## Picking a crystal by its elastic constant C13 from among crystals of space group R3

Among 8 crystals of space group R3, I looked for an elastic constant C13 of 34 GPa to within 1 GPa, calculating one candidate at a time with Stillinger-Weber in LAMMPS 22 Jul 2025.

Before choosing, it helps to look at the volume per atom of the candidates, which earlier calculations have already supplied. The table below gathers them.

```
candidate   volume per atom (Å³)
Zn6TeSe5                  23.813
Hg6Se5S                   27.608
ZnCd5Se4S2                25.826
Zn3TeS2                   22.921
Cd6Se5S                   27.190
Hg3SeS2                   26.080
Cd6TeSeS4                 26.695
Zn5CdSe4S2                22.563
```

To pick the next candidate, I leaned on a pattern seen in earlier results for crystals of space group R3: where the volume per atom is larger, the elastic constant C13 is mostly lower.

I began with Zn5CdSe4S2 and got 49 GPa. That is too high, so next comes a crystal with a larger volume per atom: ZnCd5Se4S2, with 25.826 Å³. It gives 34 GPa. That value is what I was looking for, so the search ends with this crystal.